### Searching crystals that contain tantalum for a target density of states near the Fermi level

The aim is to find, among 10 crystals that contain tantalum, a crystal whose density of states near the Fermi level comes to 0.862 states/eV per atom within 0.020 states/eV per atom. The density of states near the Fermi level of one candidate at a time is calculated with PBE in SIESTA. For each candidate, the mean nearest-neighbour distance is already available from earlier calculations and is collected in the table that follows.

```
candidate,structure,mean nearest-neighbour distance (Å)
TaNbN,Cm,2.1607
SrCaTa2O6,Imm2,2.1360
Hf3TaNbMn,R3m,2.6010
TaNbS5,I4mm,2.3212
TaNiSi,half-Heusler,2.4576
TaNbCN,P3m1,2.1993
Ti2TaWN2,P4mm,2.1815
Ba2TaFeO6,P4/mmm,2.1600
TaAlCoRu,P4mm,2.6185
TaVCN,P4/mmm,2.1457
```

In earlier results for crystals that contain tantalum, a higher density of states near the Fermi level mostly appears together with a larger mean nearest-neighbour distance, and the search used this relation to decide which candidates to calculate. The first candidate is TaVCN, which gives 0.564 states/eV per atom. Being below the target, this calls for a larger mean nearest-neighbour distance. The next candidate is therefore TaNiSi, whose mean nearest-neighbour distance of 2.4576 Å leads to 0.749 states/eV per atom. To bring the value up, the search turns to Hf3TaNbMn, which has a larger mean nearest-neighbour distance of 2.6010 Å. Its result is 0.849 states/eV per atom. That result matches the target of 0.862 states/eV per atom, so this crystal is the one that was sought.